Aim: find which of 12 crystals that contain gold has a Debye temperature of 134.72 K, within 7.00 K. The Debye temperature is calculated with r2SCAN in VASP, one candidate at a time.

Table: mean nearest-neighbour distance for each candidate, from earlier calculations.

\begin{tabular}{lr}
\hline
candidate & mean nearest-neighbour distance (Å) \\
\hline
In2Au (antifluorite) & 2.8460 \\
Ta3Au (Pm-3n) & 2.6839 \\
SrAuO2 (P4/mmm) & 2.2646 \\
Au3Pt (Cu3Au type) & 2.8839 \\
NiAu2Sn (P4/mmm) & 2.8344 \\
AuPd3 (Cmmm) & 2.8002 \\
In3AuSb2Te2 (P-4m2) & 2.7955 \\
AuPb (NiAs type) & 2.9120 \\
GaAuTe2 (I-42d) & 2.6748 \\
Cu3Au (Cu3Au type) & 2.6436 \\
AuPt (R-3m) & 2.8275 \\
Au7W (Fm-3m) & 2.9057 \\
\hline
\end{tabular}

Among crystals that contain gold, a larger mean nearest-neighbour distance mostly goes with a lower Debye temperature, according to earlier results. We use this to choose the next candidate.

The first candidate, NiAu2Sn, gives 163.16 K.

The result is too high. Next is a crystal with a larger mean nearest-neighbour distance: AuPb, with 2.9120 Å. It gives 127.22 K.

A linear estimate places the target near a mean nearest-neighbour distance of 2.8958 Å. The next candidate is Au7W (2.9057 Å), the closest of those remaining, with a result of 130.89 K.

The result is within the tolerance. This crystal is the answer. The search took three runs.